In this exercise we ask at which share of S replaced by Se the lattice parameter a of ZnS (rock salt) reaches 5.294 Å, within 0.010 Å. We answer the question with HSE06 calculations in the unnamed plane-wave code. For this task, the runs have been set up at 0, 16.7, 50, 83.3 and 100 % and at no other settings.

As a starting point we take 100 %, and the result is 5.332 Å. Since the first run already sat at an end of the range and came out too high, the search can only move the other way. 50 % gives 5.213 Å. Fitting a straight line through the last two runs, we expect the target at about 84 %, so the next run is at 83.3 %, the nearest possible setting. It gives 5.292 Å. This lies within the tolerance of the target, so the search ends here.